**Crystals of space group Immm: locating a target effective hole mass**

Which of 12 crystals of space group Immm has an effective hole mass of 0.616 mₑ, within 0.090 mₑ? Candidates are calculated one after another with PBEsol in Quantum ESPRESSO.

Below, the band gap of each candidate is given as found in earlier calculations.

```
candidate  band gap (eV)
Sc4InN5              0.5
K5Br2Cl3             4.6
Sc4Al3N7             0.4
HfSi2SnO8            2.5
Sc2GaN3              0.8
Sc2TeS2              0.5
Ca2BeF6              5.9
HfTi3O8              2.0
SiGe3O8              2.3
RbO                  1.8
GaIn2N3              0.3
NaO                  1.9
```

Within crystals of space group Immm, earlier results link a larger band gap to a larger effective hole mass in most cases, which guides the choice of candidates.

The first candidate is HfTi3O8, with an effective hole mass of 2.352 mₑ. With the result too high, GaIn2N3 is chosen for its smaller band gap of 0.3 eV. It returns 0.638 mₑ. The search ends here, since this crystal meets the target of 0.616 mₑ.